The electron affinity of MgSe (wurtzite) should reach 3.087 eV, within 0.030 eV. The thickness of a film with (10-10) faces needed for this is found from PBEsol calculations in VASP. Calculations are available only at the following settings: 3.7, 7.3, 11 and 14.6 Å.

At 7.3 Å, the first run yields 3.602 eV. This is too high, and one run does not show which way to go. A second run at 3.7 Å gives 3.087 eV. With this value inside the tolerance, the search is complete after two runs.